Which of 15 crystals of three elements has a maximum zone-centre phonon frequency without LO shift of 277.4 cm⁻¹, within 30.0 cm⁻¹? We calculate the maximum zone-centre phonon frequency without LO shift for one candidate at a time, with SevenNet-l3i5+D3(BJ) in SevenNet 0.13.0. For each candidate we already know the mean atomic mass:

| candidate | mean atomic mass (u) |
|---|---|
| LuScF6 (P-3m1) | 41.7 |
| AlB2N3 (P6_3/mmc) | 15.1 |
| In2PN (Pmc2_1) | 68.7 |
| Li3AgF4 (R-3m) | 25.6 |
| GaInSe2 (P6_3mc) | 85.6 |
| ScIn3O6 (R3) | 48.5 |
| GdBrO (P4/nmm) | 84.4 |
| CdSiAs2 (I-42d) | 72.6 |
| MgSiO3 (Cm) | 20.1 |
| Zr3Hf2O10 (R-3m) | 52.7 |
| Na5Cl4F (I4/mmm) | 27.6 |
| MgHgI4 (P-4m2) | 122.1 |
| ScAuO2 (R-3m) | 68.5 |
| LuTaO4 (P-4m2) | 70.0 |
| Ge5SnN8 (I-4) | 42.4 |

The mean atomic mass helps us here. In earlier results for crystals of three elements, crystals with a higher mean atomic mass mostly had a lower maximum zone-centre phonon frequency without LO shift.

Our first choice is Zr3Hf2O10. The calculated maximum zone-centre phonon frequency without LO shift is 623.7 cm⁻¹. This lies above the target. So we move to a higher mean atomic mass. GaInSe2 has 85.6 u and gives 257.8 cm⁻¹. The result is close enough to 277.4 cm⁻¹, and the search stops here.